Among 14 films with (010) faces, we look for an electron affinity of 4.64 eV, to within 0.05 eV, running HSE06@PBE in GPAW for one candidate after another. Relaxation of the structures had been done with r2SCAN ahead of these runs. Earlier calculations give the band gap of each candidate:

| candidate | crystal structure | film | band gap (eV) |
|---|---|---|---|
| AlB3P2N2(010) | Cm | 4.6 Å | 1.308 |
| Al3AsPN(010) | Imm2 | 7.4 Å | 1.520 |
| Ga3InAs2P2(010) | Cm | 10.0 Å | 1.528 |
| ZrHfO4(010) | Pmmn | 7.1 Å | 5.459 |
| ZnCdHgTe3(010) | Imm2 | 9.0 Å | 1.793 |
| Cd2HgTe2S(010) | Imm2 | 8.9 Å | 1.437 |
| In4AsP3(010) | Cm | 4.2 Å | 2.619 |
| Zn2SnO4(010) | Pbam | 4.9 Å | 3.420 |
| Al2GaAs3(010) | Imm2 | 6.1 Å | 0.983 |
| AlGaAsP(010) | Cm | 17.7 Å | 1.695 |
| AlIn2As3(010) | Imm2 | 18.9 Å | 1.333 |
| PbSnS2(010) | Amm2 | 4.1 Å | 2.067 |
| InAgS2(010) | Pna2_1 | 16.3 Å | 1.926 |
| MgCdHgTe3(010) | Imm2 | 6.9 Å | 2.025 |

Earlier results for films with (010) faces show that those with a larger band gap mostly have a smaller electron affinity. This guides the choice. For Al3AsPN(010), the first candidate, the electron affinity is 3.69 eV. That is too low, so a crystal with a smaller band gap is next: Al2GaAs3(010), whose band gap is 0.983 eV. It gives 4.60 eV. That matches the target of 4.64 eV, so this is the crystal the search was looking for. Total: two runs.